Searching crystals of space group P6/mmm for a given density

Which of 11 crystals of space group P6/mmm has a density of 17.8 g/cm³, within 0.6 g/cm³? I worked through them one at a time with revPBE calculations in VASP 6.6.1. For each candidate I already had the mean atomic mass, shown in this table.

```
candidate  mean atomic mass (u)
Ir                       192.22
Ba                       137.33
Tl                       204.38
Mn                        54.94
Sr                        87.62
Ga                        69.72
Ge                        72.63
Li                         6.94
B                         10.81
W                        183.84
Y                         88.91
```

In earlier results for crystals of space group P6/mmm, the ones with a higher mean atomic mass mostly had a higher density, which is what I used here.

First I calculated Mn and got 8.3 g/cm³. To bring the value up, Ba is chosen for its higher mean atomic mass (137.33 u). Result: 3.3 g/cm³. That result for Ba goes against the trend, so the mean atomic mass alone doesn't decide it. I continued from this point. To bring the value up, Ir is chosen for its higher mean atomic mass (192.22 u). Result: 21.1 g/cm³. Fitting a straight line to the last two results, the target should be at a mean atomic mass of roughly 182.04 u. The closest remaining candidate is W (183.84 u), which gives 18.2 g/cm³. This crystal is the one I was searching for.